### LaSe (rock salt): choosing the share of La replaced by Y to obtain a given Grüneisen parameter

Calculations with VASP 6.6.1, using PBEsol, are employed to determine the share of La replaced by Y at which the Grüneisen parameter of LaSe (rock salt) equals 1.99 to within 0.02. Calculations are, however, available only at 0, 25, 50, 75 and 100 %, so the answer must be drawn from these settings alone.

Starting at 50 %, one obtains 1.88. As the value is below the target and the direction is not yet known, a second point is taken at 25 %, giving 1.80. Taking the last two results to lie on a straight line gives an estimate of about 84 %, and the run is made at the nearest available setting, 75 %. It gives 1.94. A straight line through the last two runs reaches the target at about 93 %. The nearest available setting is 100 %, which gives 1.98. As this is within the tolerance of the target, the search is complete, having required four runs in all.